Tuning the strain normal to the plane of CdPbSeS (R3m): a search over biaxial strain in the (10-10) plane

The aim is to find the biaxial strain in the (10-10) plane at which the strain normal to the plane of CdPbSeS (R3m) reaches -2.081 %, to within 0.200 %. This is determined from calculations with PBEsol in VASP. Runs can be carried out at -2, -1, +1 and +2 %, and nowhere in between.

Starting at -2 %, the result is 2.178 %. At this stage the result is too high. It is known that a crystal that is stretched in a plane usually gets thinner across it, so the search moved to -1 %, which gave 1.089 %.

On a linear estimate from the two latest runs, the target lies near +1.9 %. The nearest setting is +2 %, giving -1.992 %. That is close enough to the target of -2.081 %, and the search stops after three runs.